## A screen of crystals of three elements by electronic permittivity

The question here is which of 10 crystals of three elements reaches an electronic permittivity of 3.8, within 0.2. Candidates are calculated one after the other with PBE, using the unnamed code.

Previous calculations provide the minimum direct gap of each candidate. They are summarised in the table below.

| candidate | minimum direct gap (eV) |
|---|---|
| MgCdTe2 (Cm) | 1.36 |
| SnPbO3 (cubic perovskite) | 2.06 |
| MgCdTe2 (P-4m2) | 1.38 |
| MgCdSe2 (P3m1) | 1.30 |
| Ga3AlN4 (Cm) | 2.22 |
| Sc4GaN5 (R-3m) | 1.37 |
| LiAgF2 (R-3m) | 3.05 |
| GaCuO2 (P6_3/mmc) | 1.47 |
| Al2BN3 (Cmc2_1) | 4.89 |
| HfPtSi (half-Heusler) | 2.14 |

Among crystals of three elements, earlier results suggest that the electronic permittivity mostly falls as the minimum direct gap rises. The search uses this to choose the next candidate.

The search starts with MgCdSe2, whose electronic permittivity turns out to be 5.8. To bring the result down, the search picks a crystal with a larger minimum direct gap: SnPbO3 (2.06 eV). It gives 6.3. The result for SnPbO3 moved away from the target, against the rule of thumb. So the minimum direct gap is not all that counts, and the search continues. To bring the result down, the search picks a crystal with a larger minimum direct gap: LiAgF2 (3.05 eV). It gives 3.8. It matches the target of 3.8, so the search ends here.